Goal: among 12 point defects in crystals that contain sulfur, find one whose change in volume per atom is -3.1 % within 0.1 %. Method: PBE+D3(BJ) calculations in GPAW, one candidate after another.

Earlier calculations give the distance to the site's neighbours of each candidate, as listed below.

```
candidate,crystal structure,defect,mean distance to neighbours (Å)
WSeS,P-6m2,"As-doped, cell of 36 atoms",2.537
Sn4Se3S5,Cm,"Sb-doped, cell of 24 atoms",2.988
TaWSe3S,P3m1,"Sb-doped, cell of 24 atoms",2.737
TiNbSn2S8,P3m1,12.5% As,2.632
Ga4TeSe2S,P2/m,25% Cl,2.583
WMoTe2S2,Pm,25% As,2.677
TaNbSe2S2,P3m1,25% Br,2.648
ZrSeS,C2/m,25% N,2.053
NbWSe2S2,P-6m2,"Cl-doped, cell of 24 atoms",2.505
Nb2WMoS8,P3m1,12.5% Ta,2.447
Mo3SeS5,Cm,6.67% Cl,2.491
WMoTeS3,P-6m2,"Br-doped, cell of 36 atoms",2.643
```

Among point defects in crystals that contain sulfur, a larger distance to the site's neighbours mostly goes with a larger change in volume per atom, as earlier results show. We use this to choose among the candidates.

The first candidate is Ga4TeSe2S with 25% Cl. Its change in volume per atom comes out as -1.0 %.

The result is above the target. The next choice is a crystal with a smaller distance to the site's neighbours: ZrSeS with 25% N, at 2.053 Å. It gives -3.1 %.

The result lies within the tolerance around the target, which makes this crystal the answer to the search.